### Tuning the density of Al2AsP (R-3m) by biaxial strain in the (0001) plane

The question is which biaxial strain in the (0001) plane gives Al2AsP (R-3m) a density of 3.73 g/cm³, allowing 0.01 g/cm³. It is settled by PBE calculations in the unnamed plane-wave code. Runs exist for -1, 0, +1 and +2 % only.

Starting at +1 % yields 3.77 g/cm³. At this point the value is too high. From physics, stretching a crystal usually lowers its density, so +2 % comes next, with a result of 3.73 g/cm³. Here the result is close enough to 3.73 g/cm³ to fall within the tolerance, which ends the search.